This entry finds the strain along the line at right angles to a shortest lattice vector under uniaxial stress at which the maximum zone-centre phonon frequency without LO shift of ZrS2 (single layer) reaches 339.12 cm⁻¹, within 0.70 cm⁻¹. Calculations with PBEsol in GPAW 26.7.0 supply each value. Runs are possible at 0, +1.2, +2.4 and +4.8 % only.

The search begins at 0 %, which yields 342.45 cm⁻¹.

The first result, from a setting at the end of the range, lies above the target. The remaining settings all lie on one side, and the search picks +2.4 % from them. This run returns 335.21 cm⁻¹.

The last two runs, joined by a straight line, point to about +1.1 %. The search takes +1.2 %, the nearest available, and obtains 338.80 cm⁻¹.

With this result inside the tolerance, the search concludes after three runs.